The task is to find which of 12 crystals that contain nitrogen has a density of 5.31 g/cm³, to within 0.20 g/cm³. Calculations with LDA in VASP give the density of one candidate at a time.

For every candidate, the mean atomic mass is available beforehand and appears in the table below.

```
candidate,structure,mean atomic mass (u)
ScBN2,R-3m,20.95
Ti4V2CN,P-3m1,39.92
Nb5MoN6,P-6m2,53.71
Zr2TiN3,I4/mmm,45.39
TaMoN,P4/nmm,96.97
In3BN4,P3m1,51.41
VMo3N4,P-3m1,49.35
Hf2TiNb3N6,P3m1,63.97
LaSc3N4,Cmmm,41.23
In2AsN,P3m1,79.64
VMoN2,P3m1,43.73
ScHfN2,P4/mmm,62.87
```

Earlier results for crystals that contain nitrogen show that those with a higher mean atomic mass mostly have a higher density, and this guides the choice of the next candidate. A calculation for TaMoN, the first candidate, yields 13.44 g/cm³. Too high, so we pick a crystal with a lower mean atomic mass. The choice is Ti4V2CN, at 39.92 u, which gives 5.38 g/cm³. This matches the target of 5.31 g/cm³, and the search stops after two runs.